# Which biaxial strain in the (100) plane gives Al5Cu3Ag2 (Cm) the density we want?

Using PET-OMAD-S in UPET, I look for the biaxial strain in the (100) plane at which the density of Al5Cu3Ag2 (Cm) equals 6.120 g/cm³, within 0.010 g/cm³. I can only run the calculations at -2.4, -1.6, -0.8 and 0 %, so the answer must be picked from these settings.

I begin with 0 %, which yields 5.984 g/cm³.
With the value too low, I look at what we know: stretching a crystal usually lowers its density. This points me to -0.8 %, and that run gives 6.040 g/cm³.
Drawing a straight line through the last two results, I expect the target near -1.94 %. I run the closest available setting, -1.6 %, and get 6.094 g/cm³.
The direction is right but the step was not large enough. I continue to -2.4 % and obtain 6.142 g/cm³.
The target of 6.120 g/cm³ falls between the results of the neighbouring settings -2.4 % and -1.6 %, and neither lies within the tolerance. So I end without a match and note -2.4 % as the closest, with 6.142 g/cm³. Drawing a straight line between the two results, I estimate about -2.03 %.

I summarize the runs described so far in this table, keeping the order in which they were done.

```
strain (%),density (g/cm³)
0,5.984
-0.8,6.040
-1.6,6.094
-2.4,6.142
```